### Searching among crystals of four elements for a target band gap

We screen 16 crystals of four elements for a band gap of 2.05 eV, allowing 0.20 eV, with sequential r2SCAN calculations in the unnamed code. For each candidate, the mean nearest-neighbour distance is known from earlier calculations, as the following table shows.

\begin{tabular}{lr}
\hline
candidate & mean nearest-neighbour distance (Å) \\
\hline
TaNbAg2O6 (R3) & 2.023 \\
BaZrAl2O6 (R32) & 1.996 \\
In6SbAsP4 (C222) & 2.597 \\
Li6SiSn2F18 (P3) & 1.885 \\
Ga2In2Sb3As (R3m) & 2.665 \\
NaLi3C2O6 (P-3m1) & 1.634 \\
TiMo3CN3 (P3m1) & 2.154 \\
TaNbH2O6 (R3) & 1.551 \\
Ag2BiSbO4 (C2) & 2.062 \\
La2ScGaO6 (C2/m) & 2.071 \\
SrCd2BiSb (P3m1) & 3.027 \\
Nb2VCN2 (Amm2) & 2.162 \\
Zr4Ti3SnO16 (Pmm2) & 2.025 \\
ZnBeTeSe (Pmm2) & 2.385 \\
CaZnC2O6 (R-3) & 1.475 \\
ZnAg2SnS4 (I-42m) & 2.411 \\
\hline
\end{tabular}

The choice of candidates follows a trend seen in earlier results for crystals of four elements. In these, a larger mean nearest-neighbour distance usually comes with a smaller band gap.

We start with La2ScGaO6 and obtain a band gap of 4.55 eV. A larger mean nearest-neighbour distance should lower the result, so we calculate In6SbAsP4, with 2.597 Å, and find 0.47 eV. From a straight line through the two most recent results, the target corresponds to a mean nearest-neighbour distance of about 2.393 Å. The closest remaining crystal is ZnBeTeSe (2.385 Å), with a result of 1.93 eV. The crystal thus meets the target of 2.05 eV, and no further candidate is needed.